### Finding the pressure that gives BaZrSeO2 (P4/mmm) a target maximum zone-centre phonon frequency without LO shift

This search aims to find the pressure at which BaZrSeO2 (P4/mmm) attains a maximum zone-centre phonon frequency without LO shift of 344.7 cm⁻¹, to within 3.0 cm⁻¹, using r2SCAN calculations in the unnamed code. Runs were possible at 0, 2.5, 5 and 10 GPa and at no other settings, which limits the question to these points.

The search opens with a run at 0 GPa, which gives 334.4 cm⁻¹.

With the first run at a limit of the range and its value too low, the search could move in one direction only. It turned next to 5 GPa, and the result was 360.4 cm⁻¹.

Following a linear estimate of about 2.0 GPa from the last two runs, we take the closest available setting, 2.5 GPa, which gives 346.1 cm⁻¹.

The value is therefore acceptable, and the search concludes after three runs in total.

All of these runs are collected in the following table in the order in which they were carried out.

```
pressure (GPa)  max. phonon at Γ, no LO shift (cm⁻¹)
0                                              334.4
5                                              360.4
2.5                                            346.1
```